Which of these 11 crystals of space group I-4m2 has a density of 14.7 g/cm³, within 0.5 g/cm³? The density is calculated for one candidate at a time with PBEsol in VASP 6.6.1. The mean atomic mass of every candidate is already known and listed below.

<table>
<tr><th>candidate</th><th>mean atomic mass (u)</th></tr>
<tr><td>AlCuPt2</td><td>120.2</td></tr>
<tr><td>ZnCd4Se5</td><td>91.0</td></tr>
<tr><td>InGeBiTe4</td><td>129.5</td></tr>
<tr><td>MgHg2SeS2</td><td>94.8</td></tr>
<tr><td>Zn4CdSe5</td><td>76.9</td></tr>
<tr><td>AlIn2SbN2</td><td>67.7</td></tr>
<tr><td>K5BaSrSb3</td><td>78.6</td></tr>
<tr><td>InNiAu2</td><td>141.9</td></tr>
<tr><td>SnBi2Se4</td><td>121.8</td></tr>
<tr><td>Sc2H2C</td><td>20.8</td></tr>
<tr><td>MgZn2O3</td><td>33.8</td></tr>
</table>

Among crystals of space group I-4m2, a higher mean atomic mass has mostly gone with a higher density in earlier results. That guides the choice here.

The search opens with Sc2H2C, whose density is 2.1 g/cm³.

The last result sits below the target. Next comes InGeBiTe4, with its higher mean atomic mass of 129.5 u, and it gives 7.0 g/cm³.

That is below the target. A crystal with a higher mean atomic mass should help, so InNiAu2 (141.9 u) is next, giving 14.6 g/cm³.

This crystal meets the target, and we stop.